**Finding the strain along [010] under uniaxial stress that gives MgCd2Te2Se (Cm) the wanted volume per atom**

I wanted to find the strain along [010] under uniaxial stress at which MgCd2Te2Se (Cm) had a volume per atom of 31.89 Å³, to within 0.02 Å³, and ran r2SCAN+D4 calculations in VASP 6.6.1 to find it. The calculations could only be run at -1.5, 0, +1.5 and +3 %.

Starting at 0 %, I got 32.03 Å³.

With the result too high, I used the fact that stretching a crystal usually gives it more volume to pick the side of the next step. −1.5 % gave 31.88 Å³.

That was within the tolerance of the target, so the search stopped there.

If one interpolates between the runs, 31.89 Å³ exactly would fall at about −1.40 %.